# The band gap of H4C8N (P-1) as a function of pressure

The aim is the pressure that brings the band gap of H4C8N (P-1) to 1.178 eV within 0.009 eV. The calculations use rVV10 in VASP 6.6.1. Calculations are available only at 0, 0.5, 1, 1.5 and 2 GPa.

At 0 GPa, the first calculation yields 1.361 eV. The first run sat at the edge of the available settings and exceeded the target. The search therefore moved inward to 0.5 GPa, where the result was 1.306 eV. Drawing a straight line through the last two results gives about 1.66 GPa for the target. At 1.5 GPa, the nearest setting available, the result is 1.217 eV. The linear estimate from the last two runs places the target near 1.94 GPa. We run at 2 GPa, the closest available setting, and obtain 1.179 eV. With this, the search for 1.178 eV is complete after four runs.